# Setting the mean nearest-neighbour distance of LaYCu2Sb4 (P4mm) by varying the strain along [100] under uniaxial stress

For LaYCu2Sb4 (P4mm), the strain along [100] under uniaxial stress giving a mean nearest-neighbour distance of 2.8643 Å (within 0.0010 Å) is determined by a series of PBEsol runs in VASP 6.6.1. No settings other than -2.4, -1.2, 0, +1.2 and +2.4 % were considered in the runs.

The first calculation, at 0 %, results in 2.8748 Å. So far the value is too high. -1.2 % is tried next, since stretching a crystal usually moves its atoms apart. It gives 2.8639 Å. This is within the tolerance, and the search is ended.